Calculations with MS2 in GPAW 26.7.0 were used to find at which biaxial strain in the (001) plane the mean nearest-neighbour distance of Si7C (P-43m) came to 2.1148 Å, within 0.0020 Å. Calculations could be carried out only at -4.5, -3, -1.5 and 0 %.

At −4.5 %, the starting point, the result was 2.0869 Å. The result up to this point was too low. Because stretching a crystal usually moves its atoms apart, the setting was changed to −1.5 %. This gave 2.1155 Å. The result lay within the tolerance around the target of 2.1148 Å, so no further run was made.